# Choice of thickness of a film with (001) faces for a target ionisation energy in Ta2ZnO6 (P4_2/mnm)

Task: find the thickness of a film with (001) faces that brings the ionisation energy of Ta2ZnO6 (P4_2/mnm) to 8.21 eV (tolerance 0.04 eV). Method: HSE06, program: VASP 6.6.1. Only the following settings are available for calculation: 4.6, 9.2, 13.7 and 18.3 Å.

The search begins at 9.2 Å, where the value is 8.93 eV. Too high. To find the direction, a second run follows at 18.3 Å, with the result 8.18 eV. The deviation from the target 8.21 eV is within the tolerance. The search ends here.